### Finding the biaxial strain in the (0001) plane that gives Mg3Au (P6_3/mmc) its target strain normal to the plane

This part of the work searches over biaxial strain in the (0001) plane for Mg3Au (P6_3/mmc) until its strain normal to the plane matches -0.550 % to within 0.070 %, using PBE calculations in VASP. Only -1.6, -0.8, +0.8 and +1.6 % are open to us as settings for the runs.

We started at -0.8 % and got 0.366 %.

Our current value is too high, and a crystal that is stretched in a plane usually gets thinner across it. That tells us which side to search, so the next setting was +1.6 %, giving -0.540 %. That is within the tolerance, so the search ends here after two runs.